### A search over biaxial strain in the (001) plane for the wanted minimum direct gap of In2Ge2O7 (C2/m)

Which biaxial strain in the (001) plane brings the minimum direct gap of In2Ge2O7 (C2/m) to 1.880 eV? We accept anything within 0.020 eV. To find out, we run PBEsol in Quantum ESPRESSO 7.5. Nothing between the listed points is computed. The available settings are -1.5, 0, +1.5 and +3 %.

First try: +3 %. That gives 1.724 eV. At the extreme setting used first, the computed value is too low. The remaining settings lie on a single side, and 0 % is taken next. It gives 2.010 eV.

A linear estimate from the last two points puts the target near +1.4 %. We run at +1.5 %, the closest available setting. That gives 1.872 eV. This is close enough to 1.880 eV. We are done, after three runs.